# Determination of the pressure at which BN (zinc blende) attains a specified volume per atom

The pressure at which the volume per atom of BN (zinc blende) reaches 5.789 Å³, within 0.010 Å³, is sought. It is determined by calculations with WC in GPAW 26.7.0. Calculations are available only at the settings 0, 4, 8 and 16 GPa.

A first calculation is made at 0 GPa, with the result 5.853 Å³. A value that is too high has been obtained up to this point. Given that pressure lowers the volume per atom, the next run is made at 4 GPa. The result is 5.794 Å³. The tolerance is met, and no further runs are needed. In all, two runs were made.